We look for a crystal with a minimum direct gap of 1.11 eV, allowing 0.03 eV. There are 8 candidates, all crystals of space group P3m1 that contain germanium. The calculations use LAK in VASP, one candidate at a time. The crystal structures were relaxed beforehand with a different method, r2SCAN. The candidates and their known mean atomic mass are listed here.

\begin{tabular}{lr}
\hline
candidate & mean atomic mass (u) \\
\hline
SiGe3 & 61.49 \\
Si11Ge & 31.80 \\
Si7Ge9 & 53.14 \\
Ge2SnTe2Se & 99.69 \\
Si5Ge & 35.51 \\
CaGaGeH & 45.86 \\
SiGe & 50.36 \\
Si3Ge5 & 55.93 \\
\hline
\end{tabular}

Among crystals of space group P3m1 that contain germanium, earlier results link mean atomic mass and minimum direct gap. A higher mean atomic mass mostly means a smaller minimum direct gap. We pick candidates on that basis.

The first candidate is Si3Ge5. Its minimum direct gap comes out as 1.02 eV. That is too low. So a crystal with a lower mean atomic mass is next: SiGe, with 50.36 u. It gives 1.43 eV. The last two results give a straight line. The target lies at a mean atomic mass of about 54.71 u. Of the candidates left, Si7Ge9 is closest (53.14 u). It gives 1.10 eV. This is the crystal we were looking for.